### Selection by surface energy among films that contain indium

Which of 10 films that contain indium has a surface energy of 0.75 J/m², within 0.01 J/m²? To answer this, the surface energy is computed for each candidate in turn, with PET-OMat-S+D3(BJ) in UPET. The table below lists the mean nearest-neighbour distance of each candidate as obtained in earlier calculations.

```
candidate           crystal structure    film  mean nearest-neighbour distance (Å)
InSb(110)                 zinc blende  14.1 Å                                2.834
Sc4InN5(110)                   I4/mmm   4.6 Å                                2.156
Al2Ga2InSb5(11-20)                R3m   8.8 Å                                2.680
AlInAsP(11-20)                    R3m   8.1 Å                                2.430
GaInSb2(11-20)                    R3m   6.7 Å                                2.713
Al3InAs4(010)                      Cm   6.1 Å                                2.470
InAlSb2(11-20)                    R3m  11.2 Å                                2.704
GaIn2P3(100)                    I-4m2   4.0 Å                                2.421
GaInAg2Se4(100)                   I-4   6.0 Å                                2.454
In2AsN(100)                    Pmn2_1   3.9 Å                                2.204
```

In selecting candidates, use was made of the observation that films that contain indium with a larger mean nearest-neighbour distance mostly have a lower surface energy, according to earlier results.

1. The first candidate is GaInAg2Se4(100), with a calculated surface energy of 0.68 J/m².
2. This result is too low, so a crystal with a smaller mean nearest-neighbour distance is taken next: AlInAsP(11-20), with 2.430 Å. It gives 0.75 J/m².

AlInAsP(11-20) yields 0.75 J/m², which satisfies the target of 0.75 J/m², and the search ends after two runs.